### Finding the pressure that gives K2SeBr6 (Fm-3m) the wanted volume per atom

The question here is what pressure brings the volume per atom of K2SeBr6 (Fm-3m) to 29.86 Å³, to within 0.20 Å³. Calculations with r2SCAN in VASP answer it. Calculations were possible at 0, 1, 2 and 3 GPa, and at no other settings.

Run 1 at 0 GPa comes out at 32.02 Å³. The value so far is too high. Since pressure lowers the volume per atom, the next run goes to 2 GPa, which gives 29.18 Å³. Since the target falls between 0 GPa and 2 GPa, I tried 1 GPa in between and got 30.38 Å³. The target of 29.86 Å³ lies between the results for 1 GPa and 2 GPa, which are neighbouring settings, but neither result is within the tolerance. The closest is 1 GPa, with 30.38 Å³. A straight line between the two results reaches the target at about 1.4 GPa.